## Finding a crystal with a chosen elastic constant C11 among crystals of two elements

To find which of 11 crystals of two elements has an elastic constant C11 of 124.38 GPa within 20.00 GPa, candidates are calculated one at a time with LAK in VASP. Earlier calculations give the formation energy of each candidate, as listed below.

```
candidate    structure  formation energy (eV/atom)
AlSb       zinc blende                       -0.25
HfO2          fluorite                       -3.85
ZrN          rock salt                       -1.83
Mg3As2           P-3m1                       -0.62
FeSi             P2_13                        0.03
HfN          rock salt                       -1.80
TiN          rock salt                       -1.82
LiMg         CsCl type                       -0.05
GaN          rock salt                       -0.17
TiO2          fluorite                       -3.14
InN        zinc blende                       -0.18
```

For crystals of two elements, earlier results suggest that the elastic constant C11 is mostly lower where the formation energy is higher. The choice of candidates follows this trend.

The search starts with TiO2, whose elastic constant C11 comes out as 685.25 GPa. Since the value is too high, the search turns to a higher formation energy, choosing LiMg (-0.05 eV/atom). It gives 39.86 GPa. On a straight line through the two latest results, the target corresponds to a formation energy near -0.45 eV/atom. Next is Mg3As2, the closest of those left at -0.62 eV/atom. It gives 110.57 GPa. That matches the target of 124.38 GPa, and the search stops with this crystal.